The task was to find a crystal with a maximum zone-centre phonon frequency without LO shift of 252.88 cm⁻¹, within 20.00 cm⁻¹, among 10 crystals that contain germanium. Calculations used PBEsol in VASP, one crystal after another.

We started from earlier results. The table gives the volume per atom for each candidate.

| candidate | structure | volume per atom (Å³) |
|---|---|---|
| Ge3SnO8 | Cmmm | 10.102 |
| SiGe3 | P-4m2 | 21.983 |
| Ti3GeO8 | C222 | 11.201 |
| GeSn | wurtzite | 28.490 |
| SiGe2Sn | I-42d | 24.491 |
| Si3Ge3N8 | C2 | 10.422 |
| MgNi2Ge | Heusler | 12.415 |
| LaNi2Ge2 | I4/mmm | 16.882 |
| Si3Ge3SnC | Cm | 19.280 |
| Si5Ge3 | P-4m2 | 20.939 |

Earlier results for crystals that contain germanium showed a pattern. Those with a larger volume per atom mostly had a lower maximum zone-centre phonon frequency without LO shift. This guided the choice.

First came Ti3GeO8. Its maximum zone-centre phonon frequency without LO shift was 805.69 cm⁻¹.

Above the target. A crystal with a larger volume per atom was needed. We took SiGe2Sn (24.491 Å³), which gave 387.63 cm⁻¹.

The result was above the target. We chose GeSn, whose volume per atom was larger at 28.490 Å³. It gave 233.31 cm⁻¹.

That result lay within the tolerance. This was the crystal looked for, found after three runs.